Search for a target effective hole mass among crystals of three elements

From a set of 11 crystals of three elements, a crystal with an effective hole mass of 0.569 mₑ, within 0.100 mₑ, is to be found. For this, LDA calculations in CP2K 2026.2 are carried out on one candidate after another.

For each candidate, the band gap has already been calculated. The values are as follows.

```
candidate              band gap (eV)
Al4As3P (Cc)                     1.4
ZrCoAs (half-Heusler)            1.2
Na4PbO3 (Cc)                     2.1
GaInSe2 (P-6m2)                  0.4
Ca3AsI3 (Pm-3m)                  1.1
YAsO4 (I4_1/amd)                 4.0
YBiI6 (R3)                       2.6
AlGa4P5 (R3m)                    1.4
MgPbSe2 (R3m)                    1.2
Al4AsP3 (Pm)                     0.4
YGa5N6 (P3m1)                    1.7
```

The choice of the next candidate is guided by earlier results for crystals of three elements, in which a larger band gap is mostly accompanied by a larger effective hole mass. The first calculation concerns Ca3AsI3. Its effective hole mass comes out at 0.286 mₑ. Since the value falls short of the target, the next candidate should have a larger band gap. The calculation for Al4As3P, whose band gap is 1.4 eV, gives 0.262 mₑ. Contrary to the rule of thumb, the calculation for Al4As3P moved the result away from the target. The band gap is thus not all that matters, and further candidates are examined. As the value is too low, a candidate with a larger band gap is selected, namely YGa5N6, with 1.7 eV. Its result is 0.631 mₑ. This satisfies the tolerance, so the crystal is the one sought. The search required three runs in total.